**HfPbSO2 (P4/mmm): pressure required for a target lattice parameter c**

The pressure is sought at which HfPbSO2 (P4/mmm) has a lattice parameter c of 5.0327 Å, within 0.0100 Å, using calculations with PET-OMAD-S in UPET. Calculations are available only at 0, 3, 6 and 12 GPa.

A first calculation at 0 GPa gives 5.0953 Å. It is known that pressure usually shortens the lattice parameters. As the current value is too high, the next run uses 3 GPa and gives 5.0350 Å. This falls within the tolerance, which concludes the search.